At which share of Ga replaced by Al does the formation energy of Ga2InN3 (Cm) come to -0.5124 eV/atom, within 0.0300 eV/atom? This question is addressed by PBE calculations performed with VASP. The search is restricted to the discrete settings 0, 25, 50, 75 and 100 %.

A first run is performed at 25 % and gives -0.3790 eV/atom. With the result too high and only one point available, the trend cannot be inferred, so we also calculate at 50 %, obtaining -0.5307 eV/atom. As this matches -0.5124 eV/atom within the tolerance, the procedure is complete after two runs.